The target here is a density of 7.16 g/cm³ for Zr2HfTiO8 (P-4m2), accepted within 0.03 g/cm³. Runs at different values of the pressure are calculated with MACE-MPA-0 in MACE 0.3.16 until one meets it. Calculations are possible at 0, 4, 8 and 16 GPa. Settings in between these values are not covered.

The search starts at 8 GPa, where the result is 6.88 g/cm³.
The current result is too low. Since pressure raises the density, the next setting is chosen on the side that corrects this, which is 16 GPa. It gives 7.14 g/cm³.
With this result inside the tolerance, the workflow stops, having used two runs in total.